Calculations with GFN1-xTB, performed in tblite for one candidate at a time, are used to find which of 10 crystals of space group C222 has a transverse speed of sound of 3.48 km/s to within 0.09 km/s.

The candidates and their volume per atom, as known from earlier calculations, are given in the table below.

```
candidate     volume per atom (Å³)
In3As2P                      27.52
Al6SbAsP4                    21.94
B6SbAsP4                     12.84
Al4GaInP6                    22.34
Al6AsP5                      21.44
Al6P5N                       19.87
In6AsP5                      26.83
Al4Ga2SbAs4P                 22.85
Al5InP6                      22.29
In6SbAsP4                    27.92
```

The choice of candidates is guided by earlier results for crystals of space group C222, in which a larger volume per atom mostly accompanies a lower transverse speed of sound. Al4Ga2SbAs4P is calculated first. Its transverse speed of sound is 2.55 km/s. As the result falls short of the target, the next candidate should have a smaller volume per atom. Al6P5N, at 19.87 Å³, is chosen and yields 3.97 km/s. According to a linear estimate based on the last two results, the target corresponds to a volume per atom of about 20.90 Å³. Al6AsP5, at 21.44 Å³, is the closest candidate remaining and gives 3.80 km/s. As the result exceeds the target, the next candidate should have a larger volume per atom. Al4GaInP6, at 22.34 Å³, is chosen and yields 3.42 km/s. The search among the crystals is therefore complete, with this crystal meeting the target of 3.48 km/s.